### Finding the strain along [110] under uniaxial stress that gives MgZnO2 (P4/mmm) a chosen uniaxial stress

Calculations with PET-OMat-S, run in UPET 0.3.1, can tell us at which strain along [110] under uniaxial stress the uniaxial stress of MgZnO2 (P4/mmm) comes to −4.5 GPa, within a tolerance of 0.6 GPa. It helps to keep in mind that the calculations cover just -3, -1.5, +1.5 and +3 %, and nothing beyond these settings.

We begin at −1.5 %, which gives −2.6 GPa.

It is known that more stretching needs more tensile stress. Because the result obtained so far is too high, the next run uses −3 %, and it yields −5.6 GPa.

Here the search comes up empty. The results for −3 % and −1.5 % lie on either side of −4.5 GPa, and there is no setting between them to try. Neither is within the tolerance, though −3 % is the closer one, with −5.6 GPa. Joining the two results with a straight line gives an estimate of about −2.5 %.